Setting the strain normal to the plane of ScAlO3 (Cm) through the choice of biaxial strain in the (100) plane

Question: at which biaxial strain in the (100) plane does the strain normal to the plane of ScAlO3 (Cm) reach −3.4 %, within 0.5 %? We answer it with calculations using rigid-ion Morse in LAMMPS 22 Jul 2025. The available settings are -2, -1, +1 and +2 %. There are no runs at any other setting.

At −1 %, the result is 1.5 %.
Current value: too high. The physics says that a crystal that is stretched in a plane usually gets thinner across it, so the next setting is +2 %, and it yields −4.4 %.
Since the target lies between the values at −1 % and +2 %, we pick +1 % from that range. Result: −1.8 %.
The search ends without a match. The target of −3.4 % falls between the results for +1 % and +2 %, which are neighbours, but both miss the tolerance. +2 % comes closest with −4.4 %. Interpolating linearly gives about +1.6 % for the target.

All runs so far, in the sequence in which they were made, are collected below.

```
strain (%)  normal strain (%)
−1                        1.5
2                        −4.4
1                        −1.8
```